## Reaching a target density in Al2Ga3InP6 (P-4m2) by varying the biaxial strain in the (110) plane

Goal: a density of 3.715 g/cm³ for Al2Ga3InP6 (P-4m2), within 0.006 g/cm³, by choosing the biaxial strain in the (110) plane. Method: PET-OMat-S, run in UPET 0.3.1. Runs are available only at -3, -2, -1 and 0 %.

First run: at 0 %, the result is 3.589 g/cm³.

At this point the value is too low. A known fact helps here: stretching a crystal usually lowers its density. It points the search toward -1 %. The value for -1 % is 3.628 g/cm³.

The last two runs define a straight line. That line hits the target at roughly -3.2 %. The run at -3 %, the nearest setting, gives 3.714 g/cm³.

That result is close enough to the target of 3.715 g/cm³. The search stops here.